Adjusting the biaxial strain in the (0001) plane to obtain a chosen minimum direct gap for AlGa5N6 (R3)

The aim is to find the biaxial strain in the (0001) plane at which the minimum direct gap of AlGa5N6 (R3) reaches 3.615 eV, within 0.007 eV. Calculations with HSE06@PBE in GPAW 26.7.0 are used to answer this. The geometries of the crystals come from an earlier relaxation with r2SCAN. Only the settings -2.4, -1.6, -0.8 and 0 % were available for the runs.

The first run, at 0 %, gives 3.563 eV.

The opening run sat at one end of the available settings, and the value it produced was too low. The remaining candidates all lie on one side, so -0.8 % comes next. Its result is 3.619 eV. This meets the target of 3.615 eV within the tolerance, so the search stops after two runs.